Adjusting pressure to reach a specified band gap in Sc2AlGaO6 (Cm)

Which pressure gives Sc2AlGaO6 (Cm) a band gap of 3.83 eV, to within 0.02 eV? This is determined by calculations with PBE in VASP 6.6.1. Only the settings 0, 2.5, 5 and 7.5 GPa are available for runs.

Run 1, at 0 GPa: 3.67 eV. Too low at the extreme setting, so the next run moves inward. At 5 GPa the result is 3.98 eV. A linear estimate from the last two runs puts the target near 2.6 GPa. The next run is at 2.5 GPa, the closest setting available, and gives 3.84 eV. That meets the target of 3.83 eV. Search complete.